Candidates are taken from 15 crystals of two elements and calculated one by one with Elk 10.4.9 at the WC level, until one has a minimum direct gap within 0.20 eV of 0.88 eV. Before the property calculations, each structure was relaxed with r2SCAN. Mean atomic mass is already known for each candidate:

```
candidate           mean atomic mass (u)
NaF (rock salt)                       21
Li3P (P6_3/mmc)                       13
BP (zinc blende)                      21
MgTe (NiAs type)                      76
HfO2 (P4_2/nmc)                       70
InP (P4_2/mnm)                        73
BP (wurtzite)                         21
Cs3Sb (Fm-3m)                        130
SrO (rock salt)                       52
SiS2 (I-42d)                          31
CdS (wurtzite)                        72
AlAs (zinc blende)                    51
BN (wurtzite)                         12
SiC (zinc blende)                     20
NaI (rock salt)                       75
```

Earlier results for crystals of two elements show that those with a higher mean atomic mass mostly have a smaller minimum direct gap. This guides the choice of candidates.

The first candidate is SrO. Its minimum direct gap is 3.31 eV. Too high. Next candidate with a higher mean atomic mass: MgTe (76 u), result 1.86 eV. Above target. A candidate with a higher mean atomic mass is taken: Cs3Sb, mean atomic mass = 130 u, giving 1.04 eV. The crystal sought has been found, after three runs.